We want the biaxial strain in the (001) plane at which AlGa3In4N8 (Pm) has an in-plane stress of 2.50 GPa, give or take 0.50 GPa. The runs below use PET-OMAD-S in UPET. The choice is limited to -2, -1, +1 and +2 %, so any answer has to be one of those.

The run at -1 % is the starting point, and it yields -2.50 GPa. The value so far is too low. Since more stretching needs more tensile stress, the next setting to try is +1 %, and that gives 2.36 GPa. That meets the target within the tolerance, and the search ends here.